**Matching a required band gap within crystals that contain selenium**

Goal: among 10 crystals that contain selenium, find one with a band gap of 1.397 eV within 0.100 eV. The band gap is computed with evGW0@PBEsol in VASP for one candidate after another. I did not relax the structures in this step. They had been relaxed with HSE06+D3 beforehand.

The table below gives the known mean atomic mass of each candidate.

| candidate | structure | mean atomic mass (u) |
|---|---|---|
| Se2C | P4_2/mnm | 56.65 |
| In8SeS7 | R3m | 76.37 |
| InSe | R-3m | 96.90 |
| Se2C | Cmce | 56.65 |
| In8Se5S3 | Cm | 88.10 |
| H2SeC4N | P2_1/c | 17.88 |
| InSe | P6_3/mmc | 96.90 |
| Mg2Al2Se5 | P-3m1 | 55.27 |
| Se2C | Pbcn | 56.65 |
| Se2C | Pa-3 | 56.65 |

Earlier results for crystals that contain selenium show that those with a higher mean atomic mass mostly have a smaller band gap. This relation guides the choice among the candidates. The first calculation, for H2SeC4N, gives a band gap of 4.983 eV. The value lies above the target, which points to a higher mean atomic mass. The next candidate is Se2C (P4_2/mnm), with 56.65 u, and it yields 4.880 eV. That is too high, so the next candidate should have a higher mean atomic mass. I chose InSe (R-3m), whose mean atomic mass is 96.90 u. It gives 1.113 eV. Since the result is below the target, I picked a crystal with a lower mean atomic mass: In8Se5S3, at 88.10 u. It gives 1.340 eV. This is the crystal I was looking for, so the search ends here.